The aim is to find which of 9 crystals of space group P3m1 has a volume per atom of 25.5 Å³, to within 0.3 Å³. The volume per atom is calculated for one candidate at a time with Stillinger-Weber in LAMMPS.

Known values of mean atomic mass for the candidates are as follows.

\begin{tabular}{lr}
\hline
candidate & mean atomic mass (u) \\
\hline
Zn4CdS5 & 53.4 \\
Cd6TeS5 & 80.2 \\
Zn3HgTe4 & 113.4 \\
Cd4SeS3 & 78.1 \\
CdZnS2 & 60.5 \\
Zn6CdHgS8 & 60.1 \\
Zn3Se2S & 64.4 \\
Zn2CdSeS2 & 64.4 \\
Cd8Te3Se5 & 104.8 \\
\hline
\end{tabular}

The choice is guided by earlier results for crystals of space group P3m1: in these, the volume per atom is mostly larger where the mean atomic mass is higher. The first candidate is Zn3Se2S, with a volume per atom of 21.9 Å³. The result falls short of the target, so a crystal with a higher mean atomic mass is needed. Cd6TeS5, with 80.2 u, gives 26.2 Å³. A straight line through the last two results puts the target at a mean atomic mass of about 77.6 u. Of the candidates left, Cd4SeS3 comes nearest (78.1 u), and it gives 25.5 Å³. The search is complete after three runs, as this is the crystal sought.